I want to find which of the 11 crystals of space group Pmm2 that contain tin reaches a transverse speed of sound of 3.336 km/s, within 0.060 km/s. To answer this I calculate one candidate at a time with PET-OMat-S in UPET 0.3.1.

The mean atomic mass is already known for every candidate and is listed below.

\begin{tabular}{lr}
\hline
candidate & mean atomic mass (u) \\
\hline
CuAg2Sn & 99.5 \\
NiCu5Sn2 & 76.7 \\
Si5Sn3 & 62.1 \\
Co3Cu2AgSn2 & 81.1 \\
GeSnPbC & 102.6 \\
Cu12Sn3Sb & 77.5 \\
Si5Ge6Sn & 57.9 \\
V2GeSnH2 & 49.2 \\
V2SnPbH2 & 71.6 \\
Co3Ni3Sn2 & 73.8 \\
NiCu2Ag3Sn2 & 93.4 \\
\hline
\end{tabular}

Earlier results for crystals of space group Pmm2 that contain tin show that those with a higher mean atomic mass mostly have a lower transverse speed of sound. This relation guides the choice among the candidates.

1. For NiCu2Ag3Sn2, the first candidate, I get 1.634 km/s.
2. Below the target, so next comes Si5Ge6Sn, whose mean atomic mass is lower at 57.9 u. It gives 3.358 km/s.

The result meets the target value 3.336 km/s, so this is the crystal I was looking for.